**Finding a crystal with a chosen effective hole mass among crystals of space group C2/c**

Which of these 12 crystals of space group C2/c has an effective hole mass of 1.31 mₑ, to within 0.07 mₑ? To find out, we calculate the effective hole mass for one candidate at a time, using PBE in GPAW 26.7.0. For each candidate, the band gap is already known from earlier calculations. The table that follows lists them.

| candidate | band gap (eV) |
|---|---|
| ZrMo2O8 | 2.824 |
| Si5Sn3 | 0.489 |
| MgH2SeO5 | 3.442 |
| PdP2 | 0.340 |
| Si5Ge3 | 0.592 |
| SiGe2SnO8 | 1.467 |
| NaLiSi2 | 0.556 |
| TaBiSe4 | 0.469 |
| Si5C3 | 0.422 |
| AlTlH4 | 1.150 |
| GeSnO3 | 1.282 |
| Si2Ge | 0.406 |

When we choose among the candidates, a pattern from earlier results helps. In crystals of space group C2/c, those with a larger band gap mostly also have a larger effective hole mass. First we take Si2Ge, for which the effective hole mass is 0.20 mₑ. Since the value is too low, a crystal with a larger band gap is chosen next. This is SiGe2SnO8, with 1.467 eV, and it gives 1.41 mₑ. The last two results define a straight line, and that line meets the target at a band gap of about 1.379 eV. Of the remaining candidates, GeSnO3, with 1.282 eV, is the best match. It gives 1.32 mₑ. We can stop here: this crystal meets the target of 1.31 mₑ.